Dependence of the volume per atom of MgTe (wurtzite) on the strain along [11-20] under uniaxial stress

To determine the strain along [11-20] under uniaxial stress at which MgTe (wurtzite) attains a volume per atom of 32.179 Å³, within 0.020 Å³, a series of LDA calculations was carried out in VASP. Only the settings -3, -2, -1 and 0 % can be examined, as the runs are restricted to these values.

The value obtained at 0 %, the starting point, is 32.513 Å³. It is known that stretching a crystal usually gives it more volume. As the result so far was too high, the search continued with -1 %, yielding 32.415 Å³. The straight line connecting the two latest results crosses the target at about -3.4 %, and the nearest available choice, -3 %, gives 32.186 Å³. That result falls within the tolerance, which brought the search to an end.